Among crystals of space group Amm2 that contain oxygen, a crystal with a given band gap

Here 10 crystals of space group Amm2 that contain oxygen are searched for a band gap of 2.379 eV, within 0.100 eV, with one candidate at a time calculated by PBEsol in GPAW 26.7.0.

The table below summarises the formation energy of the candidates, known from earlier calculations.

| candidate | formation energy (eV/atom) |
|---|---|
| BaZr2PbO6 | -2.955 |
| TiSnPb2O6 | -1.907 |
| Al4SiSnO10 | -2.676 |
| W3MoO12 | -2.128 |
| Ca2HfSnO6 | -2.754 |
| SrRu2PbO6 | -1.430 |
| NbPb2BiO6 | -1.674 |
| K2TaNbO6 | -2.666 |
| LaNbPb2O6 | -2.231 |
| Ca8Bi3PO2 | -1.598 |

Among crystals of space group Amm2 that contain oxygen, a higher formation energy has mostly gone with a smaller band gap in earlier results, and this guides the search.

1. The first candidate is SrRu2PbO6, and its band gap comes out as 0.000 eV.
2. Too low a result calls for a lower formation energy, and LaNbPb2O6, with -2.231 eV/atom, gives 2.421 eV.

Since this is within the tolerance of the target value, this crystal is the one that was looked for, found after two runs.